Locating the biaxial strain in the (0001) plane at which MnB2 (P6/mmm) attains a required density

To identify the biaxial strain in the (0001) plane giving a density of 5.521 g/cm³ (tolerance 0.008 g/cm³) for MnB2 (P6/mmm), we performed PBEsol calculations in GPAW 26.7.0 at several settings. Runs are available at 0, +0.75, +1.5 and +2.25 % and at no other settings.

A calculation at 0 % gives a value of 5.678 g/cm³. Given that stretching a crystal usually lowers its density, and that the value found so far is too high, the search continues at +0.75 %. The result there is 5.627 g/cm³. A linear estimate based on the last two points places the target near +2.31 %. We therefore ran at +2.25 %, the closest setting available, and obtained 5.523 g/cm³. This meets the target within the tolerance, and the search is therefore complete.